Lattice parameter c of GaIn2As3 (Cc) as a function of share of In replaced by Al

Calculations with PET-OMat-S+D3(BJ), carried out in UPET, are used to find the share of In replaced by Al that brings the lattice parameter c of GaIn2As3 (Cc) to 7.2093 Å, within 0.0200 Å. Calculations are available only at the following settings: 0, 25, 50, 75 and 100 %.

Starting at 50 % yields 7.1087 Å. This is too low. A single run does not show which way to go, so a second run is made at 0 %. It gives 7.2883 Å. Drawing a straight line through the two latest results puts the target near 22 %. At 25 %, the nearest setting, the result is 7.2116 Å. That result meets the target of 7.2093 Å within the tolerance, so no further runs are needed.